This record follows a search through 11 crystals of four elements for an effective electron mass of 1.736 mₑ, within 0.070 mₑ. Each candidate is calculated in turn with PBEsol, using VASP 6.6.1. The band gap of each candidate is known from earlier calculations and is listed below.

| candidate | band gap (eV) |
|---|---|
| ZrSiGe2O6 (P4/mmm) | 1.03 |
| KSnI2Br (Amm2) | 0.39 |
| Ba4BiPO (I4mm) | 0.47 |
| ScTaSn2O6 (Pmm2) | 1.92 |
| Li2NbPO6 (R3) | 3.26 |
| YAl4GaN6 (Cm) | 2.72 |
| AlGaIn4N6 (P3) | 0.42 |
| La4ZrHf2O12 (R-3) | 4.07 |
| Mg2Zn3SeS4 (I-4m2) | 2.30 |
| LaNbSn2O6 (Fm-3m) | 1.19 |
| Ga4InAs3P2 (R3m) | 0.54 |

In earlier results for crystals of four elements, the effective electron mass was mostly larger when the band gap was larger. The next candidate is chosen with this in mind.

We start with YAl4GaN6. Its effective electron mass is 0.267 mₑ. Too low. Moving to a larger band gap, the search takes La4ZrHf2O12, at 4.07 eV, which returns 2.215 mₑ. The result lies above the target, so the search moves to a smaller band gap. Li2NbPO6, at 3.26 eV, gives 1.732 mₑ. This crystal is the one the search was for. It took three runs to find it.